## Search for a target net spin moment per atom among crystals that contain tungsten

Which of 10 crystals that contain tungsten has a net spin moment per atom of 0.29 μB, within 0.04 μB? To answer this, the net spin moment per atom is computed with r2SCAN, using the unnamed plane-wave code, for one candidate at a time.

The table below lists the density of states near the Fermi level of each candidate, taken from earlier calculations.

```json
[
  {"candidate": "Co4W", "structure": "I4/m", "DOS within 0.2 eV of the Fermi level (states/eV per atom)": 0.72},
  {"candidate": "Sr2WMoO6", "structure": "Fm-3m", "DOS within 0.2 eV of the Fermi level (states/eV per atom)": 0.18},
  {"candidate": "Ta2MnCrW2", "structure": "C2/m", "DOS within 0.2 eV of the Fermi level (states/eV per atom)": 0.71},
  {"candidate": "CrWPO", "structure": "P4/nmm", "DOS within 0.2 eV of the Fermi level (states/eV per atom)": 0.32},
  {"candidate": "CoW7", "structure": "Cmmm", "DOS within 0.2 eV of the Fermi level (states/eV per atom)": 0.49},
  {"candidate": "VWO5", "structure": "Amm2", "DOS within 0.2 eV of the Fermi level (states/eV per atom)": 0.19},
  {"candidate": "CoW", "structure": "CsCl type", "DOS within 0.2 eV of the Fermi level (states/eV per atom)": 0.66},
  {"candidate": "CrWSbO", "structure": "P4/nmm", "DOS within 0.2 eV of the Fermi level (states/eV per atom)": 0.37},
  {"candidate": "CrWAsO", "structure": "P4/nmm", "DOS within 0.2 eV of the Fermi level (states/eV per atom)": 0.27},
  {"candidate": "CoW7", "structure": "C2/m", "DOS within 0.2 eV of the Fermi level (states/eV per atom)": 0.46}
]
```

In earlier results for crystals that contain tungsten, those with a higher density of states near the Fermi level mostly had a larger net spin moment per atom. The search relies on this trend when choosing candidates.

The first candidate is Sr2WMoO6, whose net spin moment per atom comes out as 0.20 μB. Because the last result is too low, the search moves to a crystal with a higher density of states near the Fermi level, namely VWO5 (0.19 states/eV per atom). The result is 0.13 μB. The result for VWO5 moved away from the target, against the rule of thumb, so the density of states near the Fermi level is not the only factor that matters. The search continues. Since the result is below the target, a crystal with a higher density of states near the Fermi level is chosen next. This is CrWAsO, whose density of states near the Fermi level is 0.27 states/eV per atom, and its result is 0.00 μB. With CrWAsO, the result moves away from the target rather than toward it. The density of states near the Fermi level is evidently not all that counts, and further candidates are needed. Since the result is below the target, a crystal with a higher density of states near the Fermi level is chosen next. This is CrWSbO, whose density of states near the Fermi level is 0.37 states/eV per atom, and its result is 0.00 μB. The value falls short of the target. The next choice is CoW7 (Cmmm), which has a higher density of states near the Fermi level of 0.49 states/eV per atom, and the calculation gives 0.28 μB. This crystal meets the target of 0.29 μB within the tolerance, and the search ends after five runs.